We're looking among 11 crystals that contain silicon for one with a minimum direct gap of 6.55 eV, give or take 0.20 eV. Each candidate is calculated with PBE+D3 in CP2K 2026.2, one after the other. The structures weren't relaxed again. They had been relaxed with PBE before.

The mean atomic mass of every candidate is known in advance, so here it is.

```
candidate  structure  mean atomic mass (u)
Zn4SiGeO8        I-4                  35.0
SiO2          P3_221                  20.0
Cd4SiGeO8        I-4                  48.5
SiGeN2O           Cm                  28.9
SiC         wurtzite                  20.0
Ge2SiN4          R3m                  32.8
SiCO4             Cc                  17.3
Si2CN4          Aea2                  17.7
SiO2          I4/mmm                  20.0
SiO2        fluorite                  20.0
SnSiO4            C2                  35.1
```

We can lean on what is known for crystals that contain silicon. There, those with a higher mean atomic mass have mostly shown a smaller minimum direct gap, and this guides the choice. So we try SiO2 (P3_221) first, and the minimum direct gap is 5.84 eV. Since that's too low, we look for a lower mean atomic mass. For SiCO4 the mean atomic mass is 17.3 u, and the result is 6.48 eV. That meets the target of 6.55 eV within the tolerance, so this crystal is the answer. The search took two runs.